At what biaxial strain in the (001) plane does the density of HfTi3Si8 (C222) reach 5.06 g/cm³, within 0.01 g/cm³? We answer this with PET-MAD-S 1.6 calculations in UPET 0.3.1. Runs are limited to -1, 0, +1 and +2 %, and no intermediate settings are available.

At −1 %, the starting point, the result is 5.32 g/cm³.

So far the value is too high. It is known that stretching a crystal usually lowers its density. The search therefore moves to +1 %, which gives 5.15 g/cm³.

A linear estimate from the last two results places the target near +2.1 %. We therefore run at +2 %, the closest available setting, and obtain 5.07 g/cm³.

This agrees with the target of 5.06 g/cm³ within the tolerance, and the search ends after three runs.